The task is to find which of 11 crystals of space group Pmmn has a density of 1.4 g/cm³, within 0.3 g/cm³. Single-candidate runs with MACE-MPA-0 in MACE 0.3.16 are used.

Each candidate is listed with its mean atomic mass, which is already known.

| candidate | mean atomic mass (u) |
|---|---|
| NaMg | 23.65 |
| InAlN2 | 42.45 |
| RuB2 | 40.90 |
| Hg2SeS | 128.05 |
| BaLi2Si | 44.82 |
| Cu3Sb | 78.10 |
| FeNi3 | 57.98 |
| AgRu | 104.47 |
| WSiGe | 94.85 |
| CoRuSi4 | 45.39 |
| Gd4BiSbO4 | 102.37 |

The selection uses a trend seen in earlier results for crystals of space group Pmmn: a higher mean atomic mass mostly comes with a higher density. BaLi2Si is taken first. Result: 3.0 g/cm³. The result is too high. NaMg, with a lower mean atomic mass of 23.65 u, follows and gives 1.4 g/cm³. This is within the tolerance of the target, so this crystal is the one sought.